## Tuning the mean nearest-neighbour distance of In2AsP (P-4m2) through the biaxial strain in the (001) plane

The aim of this part is to find the biaxial strain in the (001) plane at which the mean nearest-neighbour distance of In2AsP (P-4m2) reaches 2.5731 Å, to within 0.0006 Å, using PBEsol calculations in VASP 6.6.1. Only the settings -0.5, 0, +0.5 and +1 % were available for the runs.

I started with a run at 0 %, which gives 2.5767 Å. It is known that stretching a crystal usually moves its atoms apart. As the current value was too high, this pointed towards −0.5 %, and that run returned 2.5727 Å. That is within the tolerance, so this run concluded the search.